## Crystals that contain caesium: search for a prescribed effective electron mass

This section describes a search among 8 crystals that contain caesium for one whose effective electron mass equals 0.58 mₑ, within 0.01 mₑ. Each candidate is calculated individually with MS2 in VASP. The geometries were taken from an earlier relaxation carried out with r2SCAN. For all candidates, the minimum direct gap has already been calculated. The values are collected below.

\begin{tabular}{lrr}
\hline
candidate & structure & minimum direct gap (eV) \\
\hline
Cs3LaBr6 & Fm-3m & 4.739 \\
Cs3YBr6 & Fm-3m & 4.796 \\
Cs2Sn2Br3Cl3 & Pmm2 & 0.984 \\
Cs3LuBr6 & Fm-3m & 4.788 \\
Cs2Ba2Br3Cl3 & Pmm2 & 4.841 \\
Cs2Ca2Br3Cl3 & Pmm2 & 5.442 \\
CsNaBeF4 & P6\_3 & 6.937 \\
Cs2Cd2Br3Cl3 & Pmm2 & 1.556 \\
\hline
\end{tabular}

For crystals that contain caesium, previous results indicate that the effective electron mass is mostly larger where the minimum direct gap is larger. The next candidate is chosen on this basis.

1. For Cs3LaBr6, the first crystal considered, the calculation gives 0.48 mₑ.
2. The value lies below the target. The search therefore moves to CsNaBeF4, whose minimum direct gap of 6.937 eV is larger, and obtains 0.58 mₑ.

This is the crystal that was sought, and the search concludes here.